We look for a crystal with a formation energy of -2.725 eV/atom, give or take 0.100 eV/atom, among 13 crystals that contain germanium. The formation energy is computed for one candidate after another, with MACE-MPA-0 in MACE.

Earlier calculations give the mean nearest-neighbour distance of each candidate, listed below.

| candidate | mean nearest-neighbour distance (Å) |
|---|---|
| Si3GeO8 (P-4) | 1.6414 |
| ZrSiGe2O8 (C2) | 1.7264 |
| Na2GeO2 (C2/c) | 2.0391 |
| SiGe3O8 (P2/m) | 1.8550 |
| Ni8Si7Ge (R3) | 2.3639 |
| Si3Ge4Sn (Cm) | 2.4407 |
| Zr2GeO6 (C222) | 1.8569 |
| Hf2Ge3SnO9 (P3m1) | 2.0207 |
| Co8SiGe3 (Pmm2) | 2.3482 |
| WMoGe2 (P-3m1) | 2.5977 |
| ZrSi2GeO8 (P-1) | 1.8218 |
| GeSn3C2 (C222_1) | 2.2942 |
| TaIr6SiGe (P-6) | 2.5875 |

Past results for crystals that contain germanium point the way: a larger mean nearest-neighbour distance has mostly come with a higher formation energy, and the choice follows from that.

First up is Co8SiGe3, with a formation energy of -0.174 eV/atom. The value lies above the target, and Si3GeO8, whose mean nearest-neighbour distance of 1.6414 Å is smaller, is tried next. The result is -2.676 eV/atom. That fits the target of -2.725 eV/atom, so this crystal is the answer.